# Biaxial strain in the (001) plane needed for a given in-plane stress of ZrPtSi2 (Pmn2_1)

The question is at which biaxial strain in the (001) plane the in-plane stress of ZrPtSi2 (Pmn2_1) reaches 6.23 GPa, within 0.70 GPa. Calculations with MACE-MPA-0 in MACE answer it. Runs are available only at -3, -1.5, +1.5 and +3 %.

At -1.5 %, the first run gives -3.77 GPa. The last result was too low. The next setting was chosen on the side indicated by a known effect. That effect is that more stretching needs more tensile stress. With +1.5 %, the value is 3.41 GPa. From a straight line through the last two runs, the target lies at about +2.7 %. At +3 %, the nearest setting, the result is 6.39 GPa. The search finished after three runs. The last result is within the tolerance.

Each run described above appears in the table below. The order is the order of computation.

```
strain (%)  in-plane stress (GPa)
-1.5                        -3.77
1.5                          3.41
3                            6.39
```